**Tuning the uniaxial stress of Ga2In3P5 (I-4m2) by strain along [100] under uniaxial stress**

At which strain along [100] under uniaxial stress does the uniaxial stress of Ga2In3P5 (I-4m2) reach -2.44 GPa, within 0.20 GPa? We answer this with PET-MAD-S 1.6 calculations in UPET. The choice of settings is limited to -2.4, -1.2, +1.2 and +2.4 %.

Starting at -1.2 % gives -1.25 GPa.

So far the result is too high. We know that more stretching needs more tensile stress. This points to -2.4 % as the next setting, which gives -2.57 GPa.

The value is close enough to the target, so the search ends after two runs.

For exactly -2.44 GPa, interpolation between the runs gives a setting of about -2.28 %.